We now use GPAW and PBEsol to find out at what biaxial strain in its plane the minimum direct gap of Hf2TiSnS8 (single layer) comes to 0.829 eV, allowing a tolerance of 0.010 eV. You cannot pick any setting you like, though. A run can be carried out at 0, +0.8, +1.6 and +3.2 % only.

Starting at 0 %, we obtain 0.626 eV. As the first run was made at an end of the range and fell short, there is just one direction left to explore. Trying +1.6 % gives 0.736 eV. Using a linear estimate based on the last two runs, the target should lie at about +2.95 %. We try +3.2 %, the nearest available setting, which gives 0.825 eV. This is within the tolerance, so the search ends here.